# Search for the biaxial strain in the (010) plane at which Cd4SiGeO8 (P2/m) reaches a target density

The target is a density of 7.13 g/cm³ for Cd4SiGeO8 (P2/m), with an accepted deviation of 0.01 g/cm³. The required biaxial strain in the (010) plane is found from a series of PBEsol calculations in Quantum ESPRESSO 7.5. Only the settings 0, +0.8, +1.6 and +2.4 % are available for runs.

The first run is made at +1.6 % and gives 7.05 g/cm³.

Because stretching a crystal usually lowers its density and the current value is too low, 0 % is chosen for the next run. It yields 7.20 g/cm³.

The last two runs are joined by a straight line, which meets the target at roughly +0.75 %. A run at +0.8 %, the nearest available setting, yields 7.13 g/cm³.

This result is accepted as within the tolerance, and the search is concluded.

The table below lists each run described above, in the order of execution.

| strain (%) | density (g/cm³) |
|---|---|
| 1.6 | 7.05 |
| 0 | 7.20 |
| 0.8 | 7.13 |